**Target formation energy within a set of crystals that contain cadmium**

Among 12 crystals that contain cadmium, one is sought whose formation energy equals −1.44 eV/atom to within 0.04 eV/atom. Calculations with PBE in the unnamed plane-wave code are made for a single candidate at a time. Earlier calculations give the following values of mean nearest-neighbour distance for the candidates.

| candidate | structure | mean nearest-neighbour distance (Å) |
|---|---|---|
| Cd4SiGeSn2O12 | R-3 | 1.971 |
| ZnCdIN | R3m | 2.472 |
| Cd5Se2S3 | Cm | 2.589 |
| Cd5Te4Se | R3m | 2.808 |
| ZnCd5Se6 | R3 | 2.599 |
| Cd3Hg2SeS4 | R3m | 2.583 |
| Mg2ZnCdTe4 | P1 | 2.755 |
| Cr2CdS4 | spinel | 2.437 |
| HfCd2O4 | Pbam | 2.147 |
| CdPb2Te2Se | P-3m1 | 3.092 |
| CdSnTeSe | R3m | 2.984 |
| RbKCd2O3 | R-3m | 2.428 |

In earlier work on crystals that contain cadmium, those with a larger mean nearest-neighbour distance were mostly found to have a higher formation energy. Candidates are picked with this in mind.

Starting with CdSnTeSe gives a formation energy of −0.36 eV/atom. This is too high, so a crystal with a smaller mean nearest-neighbour distance comes next: RbKCd2O3, whose mean nearest-neighbour distance is 2.428 Å. It gives −0.78 eV/atom. The result lies above the target. The next choice, Cd4SiGeSn2O12, has a smaller mean nearest-neighbour distance of 1.971 Å and gives −1.46 eV/atom. With this the search is complete after three runs: this is the crystal required.